In this section I look for the biaxial strain in the (0001) plane that brings the strain normal to the plane of Cd2TeSe (P3m1) to 1.30 %, within 0.10 %, with calculations done in GPAW 26.7.0 at the PBEsol level. Only the settings -1.6, -0.8, +0.8 and +1.6 % were available for the runs.

The first run, at +1.6 %, gives −1.34 %. It is known that a crystal that is stretched in a plane usually gets thinner across it. As the current value was too low, this pointed towards −0.8 %, and that run returned 0.68 %.

Drawing a straight line through the last two results, the target would be reached at about −1.54 %. The closest setting available is −1.6 %, and it gives 1.36 %. This is close enough to the target of 1.30 %, so the search ended after three runs.